Using LAMMPS 22 Jul 2025 with Buckingham, we searched for the strain along [010] under uniaxial stress that brought the transverse strain of TiO2 (C2/m) to -0.271 %, within a tolerance of 0.050 %. Only the settings -2, -1, +1 and +2 % were available for the calculations.

A first calculation was performed at -1 % and yielded 0.266 %. It is known that a crystal that is stretched in one direction usually shrinks across it. As the current value was too high, +1 % was tried next and yielded -0.246 %. The target of -0.271 % was thus met within the tolerance, and no further runs were made.